This example asks at which pressure the mean nearest-neighbour distance of LaAlO3 (R-3c) equals 2.0261 Å, to within 0.0007 Å. We answer it by calculations in UPET with PET-OMAD-S. Calculations are available only at the following settings: 0, 1.5, 3 and 4.5 GPa.

We start at 0 GPa and obtain 2.0304 Å. The value so far is too high. Since pressure usually brings the atoms closer together, the next setting should lie on the side this indicates, so we try 3 GPa. It gives 2.0215 Å. If we draw a straight line through the last two results, it meets the target near 1.4 GPa. We run at 1.5 GPa, the closest setting available, and obtain 2.0258 Å. The search therefore ends after three runs, since the result is within the tolerance.